**Tuning the volume per atom of Rb2S (antifluorite) by strain along [001] under uniaxial stress**

At which strain along [001] under uniaxial stress does the volume per atom of Rb2S (antifluorite) come to 39.265 Å³, within 0.020 Å³? I used r2SCAN calculations in VASP to find out. I can only run the calculation at the following settings: 0, +0.75, +1.5 and +2.25 %.

At 0 %, the first run gives 39.143 Å³. So far the value is too low. Since stretching a crystal usually gives it more volume, I moved to +1.5 %, which gives 39.408 Å³. A straight line through the last two runs reaches the target at about +0.69 %. The nearest setting available is +0.75 %, which gives 39.276 Å³. The result meets the target of 39.265 Å³ within the tolerance, so the search ends after three runs.